# Among elemental crystals, a crystal with the wanted product of resistivity and mean free path

Among 12 elemental crystals, the aim is to find a crystal with a product of resistivity and mean free path of 5.57 ×10⁻¹⁶ Ω m², within 0.20 ×10⁻¹⁶ Ω m². The calculations use WC in FLEUR MaX-R8.1 and treat one candidate at a time. The calculations start from structures that had been relaxed beforehand with PBEsol.

Earlier calculations give the following Fermi velocity for each of the candidates.

```
candidate    mean Fermi velocity (×10⁵ m/s)
Rh (fcc)                                6.3
Li (hcp)                                7.7
Zn (hcp)                               14.6
In (I4/mmm)                            15.2
Os (hcp)                                8.0
Tc (hcp)                                5.2
Cr (bcc)                                5.4
Tl (hcp)                               11.6
Li (fcc)                                8.0
Cu (fcc)                               10.9
Tl (fcc)                               11.0
Ru (hcp)                                7.0
```

Among elemental crystals, a higher Fermi velocity has mostly gone with a larger product of resistivity and mean free path in earlier results, and the search uses this as a guide.

Starting with Li (hcp), the calculation gives 9.55 ×10⁻¹⁶ Ω m².

This is above the target, and Tc is chosen next for its lower Fermi velocity of 5.2 ×10⁵ m/s. It yields 4.78 ×10⁻¹⁶ Ω m².

The last two results, joined by a straight line, point to a Fermi velocity of about 5.6 ×10⁵ m/s. Running Cr (5.4 ×10⁵ m/s), the nearest remaining, gives 5.72 ×10⁻¹⁶ Ω m².

This is the crystal sought, since its result meets the target of 5.57 ×10⁻¹⁶ Ω m².